### Finding the biaxial strain in the (001) plane that gives GaAlN2 (P-4m2) a chosen density

This section looks for the biaxial strain in the (001) plane at which GaAlN2 (P-4m2) has a density of 4.727 g/cm³. A deviation of 0.005 g/cm³ is allowed. The calculations use PET-MAD-S 1.6 in UPET. The calculations can only be done at -1, -0.5, 0, +0.5 and +1 %.

The search begins at +1 %. Here the result is 4.704 g/cm³. So far the result is too low. Since stretching a crystal usually lowers its density, the next setting should be +0.5 %. The run with +0.5 % gives 4.725 g/cm³. This result is within the tolerance of the target. The search ends here.